Among 13 crystals of space group C222_1, one with a minimum direct gap of 1.693 eV, within 0.300 eV, was sought. Each candidate was calculated in turn with HSE06@PBE in GPAW 26.7.0. The structures used here came from an earlier relaxation with PBE. The table below lists the known mean atomic mass of each candidate.

```
candidate   mean atomic mass (u)
GaPO4                      27.45
AlGaBN3                    24.92
Li2AlGaO4                  21.82
CO2                        14.67
AlGaBP3                    33.41
AlGa2In2N5                 46.61
SiO2                       20.03
Si3GeC2                    30.15
SnSiO4                     35.13
GeO2                       34.88
SnO2                       50.24
AlGaBAs3                   55.38
AlGaBSb3                   78.80
```

Among crystals of space group C222_1, earlier results had shown that the minimum direct gap was mostly smaller where the mean atomic mass was higher. The candidates were picked with this in mind.

For GaPO4, the first candidate, the minimum direct gap came out as 6.272 eV. Since the value exceeded the target, AlGaBAs3, with its higher mean atomic mass of 55.38 u, was taken next, giving 1.806 eV. Its result matched 1.693 eV within the tolerance, which made it the crystal looked for.